The task is to find the biaxial strain in the (001) plane at which BaAsF (Cmcm) has a volume per atom of 23.66 Å³. A deviation of 0.08 Å³ is allowed. Each run is a calculation with HSE06, done in the unnamed code. The allowed settings are -2, -1, 0, +1 and +2 %. We cannot run a calculation at any other setting.

Start with +2 %. The calculation returns 25.14 Å³. We have a value that is too high. It is known that stretching a crystal usually gives it more volume. This points to 0 % as the next setting. That run gives 24.30 Å³. Right direction, not far enough. Next is -1 %, which gives 23.89 Å³. The last two runs define a straight line. On it, the target lies at roughly -1.6 %. The closest setting we can use is -2 %, which gives 23.48 Å³. Compare the neighbouring settings -2 % and -1 %. One result lies above 23.66 Å³ and one below. Neither is within the tolerance, so no setting fits. The nearer result belongs to -2 %: 23.48 Å³. A straight line between them meets the target at about -1.6 %.

For reference, the runs are listed below in the order in which they were made.

```json
[
  {"strain (%)": 2, "volume per atom (Å³)": 25.14},
  {"strain (%)": 0, "volume per atom (Å³)": 24.30},
  {"strain (%)": -1, "volume per atom (Å³)": 23.89},
  {"strain (%)": -2, "volume per atom (Å³)": 23.48}
]
```